Suppose we want the density of AlBPN (P-6m2) to be 2.78 g/cm³, within 0.05 g/cm³. At which share of Al replaced by Ga does this happen? We find out through calculations with PBE+D3(BJ), run in VASP 6.6.1. Only 0, 33.3, 66.7 and 100 % are available as settings for the runs, and any answer must be chosen from among them.

At 100 %, the starting point of the search, the result is 3.50 g/cm³.

Since the first run sat at the edge of the available settings and its value was too high, all remaining candidates lie on one side. Of these, 33.3 % comes next, and it gives 2.81 g/cm³.

This is close enough to 2.78 g/cm³ to count as a match, so no further runs are needed. In total we made two runs.